### Matching a wanted maximum atomic spin moment among crystals that contain palladium

Among 10 crystals that contain palladium, we seek one whose maximum atomic spin moment is 3.8 μB, within 0.1 μB. Calculations with PBEsol in FLEUR MaX-R8.1 check the candidates one at a time. Before these calculations, the structures had been relaxed with r2SCAN.

Earlier calculations give the density of states near the Fermi level of each candidate. The table lists them.

```
candidate  structure  DOS within 0.2 eV of the Fermi level (states/eV per atom)
CoPdPtRu        Pmmm                                                       1.53
MnPd2Sn      Heusler                                                       0.46
MnCoPdPt        Pmmm                                                       1.23
FePdTe2        P-3m1                                                       1.25
NiPd3           C2/c                                                       1.68
FeNi2Pd          R3m                                                       1.25
Mn2Pd5Pt      P4/mmm                                                       1.03
FeCoPdPt        Pmmm                                                       0.82
CoPd3           C2/c                                                       1.31
MnGaPd2      Heusler                                                       0.49
```

Among crystals that contain palladium, a higher density of states near the Fermi level mostly goes with a smaller maximum atomic spin moment, according to earlier results. The search uses this to pick the next candidate.

1. We start with FeNi2Pd. The result is 2.8 μB.
2. To bring the value up, we need a lower density of states near the Fermi level. FeCoPdPt has 0.82 states/eV per atom and gives 3.1 μB.
3. Too low. MnGaPd2 has a lower density of states near the Fermi level, namely 0.49 states/eV per atom, so it comes next. It gives 3.7 μB.

That matches the target of 3.8 μB. The search ends here, after three runs.